## The biaxial strain in the (001) plane required for a set mean nearest-neighbour distance in Zn3CdSO3 (Pm)

Problem: find the biaxial strain in the (001) plane for which the mean nearest-neighbour distance of Zn3CdSO3 (Pm) equals 2.0674 Å within a tolerance of 0.0004 Å. Calculations use PET-OMat-S in UPET 0.3.1. Consider only -0.75, 0, +0.75 and +1.5 %, since runs at any other setting are not possible here.

Start with −0.75 %. The result is 2.0595 Å. The current result is too low. It is known that stretching a crystal usually moves its atoms apart. The search therefore moves to 0 %, which gives 2.0629 Å. The line through the two most recent results meets the target at roughly +0.99 %. Rounded to an available setting, this is +0.75 %, giving 2.0651 Å. From the last two runs, a linear estimate gives +1.53 %. The run at the nearest setting, +1.5 %, yields 2.0676 Å. The result is within the tolerance of the target value, so no further run is needed. The search took four runs.

For reference, every run is collected in the following table, in order of execution.

| strain (%) | mean nearest-neighbour distance (Å) |
|---|---|
| −0.75 | 2.0595 |
| 0 | 2.0629 |
| 0.75 | 2.0651 |
| 1.5 | 2.0676 |